# Which of the crystals of space group P2 has the required effective electron mass

Target: an effective electron mass of 1.777 mₑ, within 0.050 mₑ, among 13 crystals of space group P2. Candidates were calculated one by one with PBE in SIESTA 5.4.2.

The minimum direct gap of each candidate is already known from earlier calculations:

| candidate | minimum direct gap (eV) |
|---|---|
| ZnCdW2O8 | 2.9 |
| Si2GeSn3O12 | 1.9 |
| LaYTa2O8 | 4.1 |
| CdHgW2O8 | 2.6 |
| ZrHf2GeO8 | 3.4 |
| SiGePbO6 | 1.4 |
| ZrHf2TiO8 | 3.0 |
| ZrSiGeO6 | 4.4 |
| MgZnW2O8 | 3.0 |
| Na6BiSbO8 | 0.9 |
| GeSn3O8 | 0.5 |
| K6BiSbO8 | 0.9 |
| HfSi2SnO8 | 2.9 |

Earlier results for crystals of space group P2 suggest that the effective electron mass is mostly larger where the minimum direct gap is larger, and the search uses this as a guide.

The search starts with ZrHf2TiO8, giving 0.923 mₑ. That is too low, so next is a crystal with a larger minimum direct gap: LaYTa2O8, at 4.1 eV. It gives 1.758 mₑ. This meets the target of 1.777 mₑ, so it is the crystal in question.